A value of the share of Te replaced by Se is sought for which Ge2BiSbTe5 (Cm) has a formation energy of -0.08 eV/atom, within 0.01 eV/atom. The formation energy is calculated with PBEsol using the unnamed plane-wave code. No settings other than 0, 20, 60, 80 and 100 % are available for runs.

The first run, at 60 %, gives -0.17 eV/atom.
Too low a value is obtained, and with one run alone the direction cannot be judged. A second run at 80 % gives -0.20 eV/atom.
The last step went in the wrong direction, so 20 %, on the other side, is tried next. It gives -0.11 eV/atom.
On a straight line through the last two results the target lies near 0 %. This is approximated by 0 %, which gives -0.08 eV/atom.
The run at 0 % gives -0.08 eV/atom, which satisfies the target. In all, four runs were required.